We seek the biaxial strain in the (11-20) plane at which Mg2Zn3CdSe6 (P3m1) has a mean nearest-neighbour distance of 2.481 Å, within 0.001 Å. The calculations use PBEsol in VASP 6.6.1. The search is limited to the settings -1, -0.5, 0, +0.5 and +1 %.

A run at 0 % comes first. It returns 2.487 Å. The value so far is too high. We know that stretching a crystal usually moves its atoms apart. The next setting is therefore -1 %. It gives 2.477 Å. A straight line through the last two runs reaches the target at about -0.60 %. The nearest available setting is -0.5 %. It gives 2.482 Å. This is close enough. The search is complete after three runs.